I want to find which of 9 crystals with the fluorite structure has a maximum zone-centre phonon frequency without LO shift of 580.1 cm⁻¹, within 8.0 cm⁻¹. I calculate the maximum zone-centre phonon frequency without LO shift for one candidate at a time with PBEsol in Quantum ESPRESSO.

Earlier calculations give the following bulk moduli for the candidates:

| candidate | bulk modulus (GPa) |
|---|---|
| TiO2 | 273.69 |
| SrBr2 | 31.65 |
| IrSn2 | 130.04 |
| CaF2 | 86.97 |
| CaBr2 | 35.95 |
| CaCl2 | 43.50 |
| PtGe2 | 132.92 |
| TiAl2 | 75.52 |
| HgF2 | 101.60 |

Among crystals with the fluorite structure, a higher bulk modulus has mostly gone with a higher maximum zone-centre phonon frequency without LO shift in earlier results, so I let that guide the choice.

The first candidate is CaF2, and its maximum zone-centre phonon frequency without LO shift comes out as 319.5 cm⁻¹.

Below target. Next candidate: TiO2, bulk modulus 273.69 GPa, which is higher. It gives 579.5 cm⁻¹.

Close enough to 580.1 cm⁻¹. This is the one.